Which of 8 films with (010) faces that contain fluorine has an ionisation energy of 6.7 eV (tolerance 0.1 eV)? Candidates are evaluated sequentially with HSE06@PBE in GPAW 26.7.0. Geometries were taken from a preceding PBE relaxation.

Previously calculated band gaps for all candidates are as follows.

| candidate | crystal structure | film | band gap (eV) |
|---|---|---|---|
| BaCa2F6(010) | Immm | 11.7 Å | 7.3 |
| CaF2(010) | Pnma | 5.5 Å | 8.9 |
| BaF2(010) | Pnma | 8.2 Å | 7.8 |
| Cs4RbF5(010) | C2/m | 6.4 Å | 5.8 |
| Al4As3F3(010) | Cm | 7.9 Å | 2.6 |
| MgZnF4(010) | Cmmm | 13.5 Å | 6.4 |
| Na3Ag2F5(010) | Immm | 4.9 Å | 3.6 |
| CaMgF4(010) | Cmmm | 10.7 Å | 7.8 |

Among films with (010) faces that contain fluorine, previous calculations indicate that those with a larger band gap mostly have a higher ionisation energy, which is used to select the next candidate.

Initial candidate: BaF2(010), with 8.6 eV.

This is above the target, so the next candidate has a smaller band gap: Cs4RbF5(010), with a band gap of 5.8 eV. It gives 6.6 eV.

This crystal meets the criterion. The search ends after two runs.